### Progress on adjusting pressure to bring the mean nearest-neighbour distance of GeBiSbTe4 (R-3m) to a target value

We want to find the pressure at which the mean nearest-neighbour distance of GeBiSbTe4 (R-3m) comes to 2.9163 Å, to within 0.0040 Å, using r2SCAN+rVV10 calculations in VASP. The setup allows runs at 0, 2, 4 and 8 GPa only, and nothing in between.

Our first calculation was done at 0 GPa. It gives 3.0072 Å. Our current value was too high. Physics helps here: pressure usually brings the atoms closer together. That fixes the side of the next setting, 4 GPa, and the run there gave 2.9583 Å.

Drawing a straight line through the last two results puts the target at roughly 7.4 GPa. The next run was therefore at 8 GPa, the nearest available setting, and gives 2.9183 Å. This result is inside the tolerance, so the search is complete.

All runs mentioned above appear in the table below, in the same order in which they were made.

| pressure (GPa) | mean nearest-neighbour distance (Å) |
|---|---|
| 0 | 3.0072 |
| 4 | 2.9583 |
| 8 | 2.9183 |